What strain along [001] under uniaxial stress puts the mean nearest-neighbour distance of Al3In3Sb4As2 (Cm) at 2.6672 Å? Within 0.0008 Å is good enough. We try settings one by one with PBE in VASP. The choices are 0, +0.75, +1.5 and +2.25 %. Those are the only settings we can run.

The first run is at 0 %, and it gives 2.6621 Å. The last value was too low. We know stretching a crystal usually moves its atoms apart. That tells us the side to search. +1.5 % is next, and it gives 2.6724 Å. Draw a straight line through the last two runs. It hits the target at about +0.74 %. The nearest setting we can use is +0.75 %. There we get 2.6672 Å. That is inside the tolerance. We end the search after three runs.